## Identifying a crystal with a chosen minimum direct gap among crystals that contain cadmium

The minimum direct gap is to be calculated, candidate by candidate, for 15 crystals that contain cadmium until one matches 0.735 eV within 0.100 eV. All runs use PBEsol in GPAW 26.7.0. The candidates and their formation energy, as obtained in earlier calculations, are:

| candidate | structure | formation energy (eV/atom) |
|---|---|---|
| CdSiO3 | R32 | −1.87 |
| Cd8Te7Se | Pmm2 | −0.40 |
| BaCdWMoO8 | I-4 | −2.17 |
| MgZnCd2O4 | Cm | −1.49 |
| MgZnCd4Te4Se2 | P3m1 | −0.53 |
| ZnCd3Te4 | Cm | −0.37 |
| Cs2CdTe2O6 | R-3m | −1.37 |
| Mg3Cd3TeS5 | P3m1 | −0.96 |
| Ga2CdTe4 | I-4 | −0.33 |
| Cd2SeS | P-4m2 | −0.60 |
| TaVCdO6 | P-1 | −2.27 |
| CdPbS2O6 | Pm | −1.25 |
| Mg4CdO5 | Immm | −2.37 |
| Na4ZnCdS4 | I222 | −0.94 |
| BeCd2Te2Se | P3m1 | −0.31 |

Earlier results for crystals that contain cadmium show that a higher formation energy mostly goes with a smaller minimum direct gap, which guides the choice of candidates.

The search begins with MgZnCd4Te4Se2. Its calculated minimum direct gap is 0.471 eV. Too low: the next candidate needs a lower formation energy. Cd2SeS, at −0.60 eV/atom, yields 0.687 eV. After two runs, this crystal is identified as the one sought.